Which of 10 crystals that contain lutetium has a mean nearest-neighbour distance of 3.17 Å, within 0.04 Å? To find out, the mean nearest-neighbour distance is calculated with revPBE in SIESTA 5.4.2, one candidate at a time.

Each candidate comes with a known mean atomic mass, collected in the table below.

```
candidate     structure  mean atomic mass (u)
LuNi2       cubic Laves                    97
Lu2TaAsO8            Cm                    61
LuGa3O6              R3                    48
LuNiPtSi2          I4mm                    97
CaLu2CrO6           R-3                    54
LuInSn             Imma                   136
LuGaSn             Imma                   121
LuTa2AlO8            P2                    58
LaLuTaAsO8           Cm                    58
LuAlSn             Imma                   107
```

Past results for crystals that contain lutetium suggest that a higher mean atomic mass mostly comes with a larger mean nearest-neighbour distance. The search leans on that tendency when picking candidates.

1. For LuTa2AlO8, the first crystal tried, the result is 1.96 Å.
2. Since the value is below the target, the search moves to a crystal with a higher mean atomic mass, namely LuInSn (136 u), which gives 3.17 Å.

This time the result is 3.17 Å, so LuInSn meets the target after two runs.